Finding the biaxial strain in the (0001) plane that gives Ga3InSe2S2 (P3m1) its target density

At which biaxial strain in the (0001) plane does the density of Ga3InSe2S2 (P3m1) hit 4.679 g/cm³, within 0.008 g/cm³? We find out by running PBE+D3(BJ) calculations in ABINIT 10.8.3. The settings available for runs are -2.25, -1.5, -0.75 and 0 %, and only those.

At −0.75 %, the first result is 4.737 g/cm³.

So far the result is too high. We know that stretching a crystal usually lowers its density, so that points to 0 % as the next setting. It gives 4.684 g/cm³. That result is within the tolerance, which wraps up the search after two runs.